The question: at which pressure does the lattice parameter c of GaS (R-3m) reach 22.2013 Å, within 0.0900 Å? Calculations with MACE-MPA-0+D3(BJ) in MACE answer it. Only the settings 0, 1, 2 and 4 GPa are open to us.

The starting point is 0 GPa. There the value is 23.7986 Å.

At this point the value is too high. A known fact helps here: pressure usually shortens the lattice parameters. It points the search toward 1 GPa. The value for 1 GPa is 23.4265 Å.

Draw a straight line through the last two results. It meets the target near 4.3 GPa. We run the nearest setting, 4 GPa, and get 22.0218 Å.

The target is bracketed by 1 GPa and 4 GPa. A run at 2 GPa, inside that range, gives 22.4617 Å.

The target, 22.2013 Å, falls between the results for 2 GPa and 4 GPa. These two settings are neighbours. Neither run comes within the tolerance. 4 GPa is closest, with 22.0218 Å. Linear interpolation puts the target at about 3.2 GPa.